**Tuning the volume per atom of Zr3Hf3CN5 (Cm) by strain along [100] under uniaxial stress**

We look for the strain along [100] under uniaxial stress at which the volume per atom of Zr3Hf3CN5 (Cm) reaches 12.20 Å³, within 0.01 Å³, using PBE in VASP. Any run has to use one of 0, +1, +2 and +3 %.

The first run, at 0 %, gives 12.07 Å³. It is known that stretching a crystal usually gives it more volume. As the current value is too low, the search moves to +2 % and obtains 12.19 Å³. This lies within the tolerance of the target, so the search ends after two runs.